### Finding the right biaxial strain in the (0001) plane for a chosen minimum direct gap in Ga2InP3 (P3m1)

At which biaxial strain in the (0001) plane does the minimum direct gap of Ga2InP3 (P3m1) reach 1.864 eV, give or take 0.005 eV? Calculations with GLLB-SC in GPAW can answer that. The structures themselves were not relaxed in these calculations. That step had been done earlier with r2SCAN. The possible settings are -2.25, -1.5, -0.75 and 0 %. Runs at other values are not an option.

The search opens at 0 %, with a result of 1.812 eV. The opening run sat at one end of the range of settings, and its value was too low. With only one direction left to explore, we move to −0.75 %, which produces 1.865 eV. This meets the target of 1.864 eV within the tolerance, so no further runs are needed. In all, the search took two runs.